We seek the strain along [11-20] under uniaxial stress at which GaMo2C (P6_3/mmc) has a volume per atom of 13.297 Å³, to within 0.007 Å³. The answer comes from PET-MAD-S 1.6 calculations run in UPET. The accessible settings are limited to -0.75, 0, +0.75 and +1.5 %.

A first run at +1.5 % gives 13.351 Å³. The value so far is too high. It is known that stretching a crystal usually gives it more volume. The next run therefore uses 0 %, which gives 13.283 Å³. The target is enclosed by the runs at 0 % and +1.5 %. The setting +0.75 % lies between these and is tried next. It yields 13.317 Å³. The neighbouring settings 0 % and +0.75 % bracket the target of 13.297 Å³. Neither result lies within the tolerance. The closer of the two is 0 %, with 13.283 Å³. A straight line between the two results reaches the target at about +0.31 %.